The aim is to find, among 13 crystals that contain silicon, one whose band gap is 0.560 eV to within 0.100 eV. Each candidate is calculated in turn with TPSS, using VASP. The crystal structures used here had been relaxed beforehand with PBEsol.

The mean atomic mass of each candidate is known beforehand and is shown below.

| candidate | structure | mean atomic mass (u) |
|---|---|---|
| La2FeRuSi2 | P-4m2 | 81.82 |
| TiVSiGe | Cm | 49.88 |
| Si4Ge5Sn | I-4m2 | 59.42 |
| Si14GeSn | Amm2 | 36.53 |
| HfSiSn2O8 | Pmmm | 47.67 |
| Si2SnC3 | P3m1 | 35.15 |
| Ti2TaVSi6Ge2 | C2 | 53.45 |
| SnSiO4 | C222_1 | 35.13 |
| Si5Ge4Sn3C4 | Pm | 52.19 |
| Si2GeSnO8 | Cmm2 | 31.29 |
| SiGeSnPb | Pm | 106.66 |
| ZrFe6Si6 | P6/mmm | 45.75 |
| Zr2HfSi3N8 | P1 | 39.80 |

In earlier results for crystals that contain silicon, the ones whose mean atomic mass is higher mostly have a band gap that is smaller, so the mean atomic mass is a useful guide here. First up is SnSiO4, with a band gap of 3.286 eV. Being too high, this points towards a higher mean atomic mass. The candidate La2FeRuSi2, with a mean atomic mass of 81.82 u, gives 0.000 eV. Too low a value calls for a lower mean atomic mass. The candidate Ti2TaVSi6Ge2, with 53.45 u, is calculated next and gives 0.000 eV. Below the target. ZrFe6Si6 has a lower mean atomic mass, 45.75 u, and gives 0.000 eV. That is too low, so a crystal with a lower mean atomic mass is next: Si2SnC3, whose mean atomic mass is 35.15 u. It gives 0.623 eV. With that, the crystal we were after is found, after five runs.